Looking among films with (11-20) faces that contain arsenic for one with a given maximum atomic spin moment

The question is which of 9 films with (11-20) faces that contain arsenic has a maximum atomic spin moment of 3.300 μB, within 0.080 μB. The maximum atomic spin moment is calculated with PBEsol in VASP 6.6.1, one candidate at a time. For each candidate, the density of states near the Fermi level is available from earlier calculations:

| candidate | crystal structure | film | DOS within 0.2 eV of the Fermi level (states/eV per atom) |
|---|---|---|---|
| Fe2Ni2AsP(11-20) | R-3m | 5.6 Å | 1.0 |
| Ba2CoPdAs2(11-20) | – | 9 Å, Co at the surface | 0.9 |
| Ce2AsP(11-20) | R-3m | 4.1 Å | 3.5 |
| Fe2AsI(11-20) | P-6m2 | 3.7 Å | 1.1 |
| MnNiAs2(11-20) | – | 7 Å, Mn at the surface | 0.7 |
| Mn2BiAs(11-20) | P-6m2 | 7.6 Å | 0.6 |
| MnAsO3(11-20) | R3m | 10.9 Å | 0.2 |
| CrNiAs2(11-20) | – | 7 Å, Cr at the surface | 0.8 |
| SrMn2As2(11-20) | P-3m1 | 5.9 Å | 0.6 |

Among films with (11-20) faces that contain arsenic, a higher density of states near the Fermi level mostly goes with a smaller maximum atomic spin moment, at least in earlier results. That is a useful guide here. For CrNiAs2(11-20), the first candidate, the calculation gives 1.168 μB. Since the result is below the target, I picked MnAsO3(11-20), with a lower density of states near the Fermi level of 0.2 states/eV per atom, and got 3.697 μB. To bring the value down, Mn2BiAs(11-20) is next, as its density of states near the Fermi level is higher (0.6 states/eV per atom). The result is 3.255 μB. It falls within the tolerance, so the crystal has been found.